The search covers 11 point defects in crystals that contain germanium and looks for a substitution energy of -2.40 eV ± 0.09 eV. Each candidate gets its own PET-OMAD-S+D3(BJ) calculation in UPET.

The change in volume per atom of each candidate is known from earlier calculations and appears below.

| candidate | crystal structure | defect | change in volume (%) |
|---|---|---|---|
| GeSn3O8 | Cmmm | In-doped, cell of 24 atoms | 1.23 |
| Ru4Si3Ge | R3 | In-doped, cell of 32 atoms | 1.47 |
| Ti4GeC3 | P-43m | P-doped, cell of 32 atoms | -0.71 |
| SiGe7 | Pmn2_1 | Al-doped, cell of 32 atoms | 0.61 |
| GeC | P3m1 | Al-doped, cell of 30 atoms | 0.35 |
| Si7Ge6C | R3 | Al-doped, cell of 28 atoms | 0.63 |
| ZnCu2GeS4 | I-42m | In-doped, cell of 40 atoms | 1.24 |
| Ge5Sn3 | P3m1 | Tl-doped, cell of 32 atoms | 0.19 |
| Si7Ge2C3 | Cm | In-doped, cell of 36 atoms | 0.47 |
| SiGe3O8 | Pmmm | Sb-doped, cell of 48 atoms | 1.73 |
| MgGeP2 | I-42d | Bi-doped, cell of 32 atoms | 2.43 |

Earlier results for point defects in crystals that contain germanium show a trend: the changes in volume per atom and substitution energies mostly rise together. This trend steers the choice of the next candidate.

The first candidate is In-doped GeSn3O8, with a substitution energy of 2.07 eV. Since the value is too high, we choose P-doped Ti4GeC3, whose change in volume per atom is smaller at -0.71 %. Its result is -2.44 eV. That is within the tolerance, so this crystal is the one sought. The search stops here.